This search looks for the biaxial strain in the (110) plane that brings the minimum direct gap of Mg2NF (I4_1/amd) to 2.257 eV within 0.010 eV. All runs use LDA in GPAW. All calculations start from structures previously relaxed with PBEsol. The available settings were limited to -2, -1, 0, +1 and +2 %.

Starting at -1 %, the calculation gives 2.319 eV. A second run at -2 % is needed, because the value is too high and one point alone does not show the direction. It gives 2.371 eV. A straight line through the last two runs reaches the target at about +0.2 %. The nearest available setting is 0 %, which gives 2.264 eV. With this value inside the tolerance, the search stops after three runs.